Calculations with PBEsol in the unnamed code are used to find a pressure for ScS (rock salt). At that setting, the Drude plasma energy should equal 6.893 eV within 0.020 eV. Runs are possible at 0, 2, 4 and 8 GPa, and at no other setting.

We begin at 0 GPa. The result is 6.806 eV. The value from the first run is too low. That run used the outermost setting, so nothing lies further in that direction. We therefore turn to 2 GPa, and obtain 6.904 eV. The result is close enough to 6.893 eV. The search is complete after two runs.